Finding the biaxial strain in the (0001) plane at which InGeTe3 (R-3) reaches a target band gap

The question is at which biaxial strain in the (0001) plane the band gap of InGeTe3 (R-3) reaches 0.65 eV, within 0.03 eV. This can be answered with calculations using r2SCAN in VASP. Before these calculations, the structures had been relaxed with a different method, HSE06+D3. Runs can be set up at -4.5, -3, -1.5 and 0 %, but not at any setting other than these.

The first run, at 0 %, gives 0.95 eV. The first run used a setting at one end of the range, and its value came out too high. That leaves only the settings on one side, so the next run uses -3 %. It gives 0.63 eV. That is within tolerance of the target, so the search stops here. Interpolated between the calculated points, the setting for exactly 0.65 eV is roughly -2.81 %.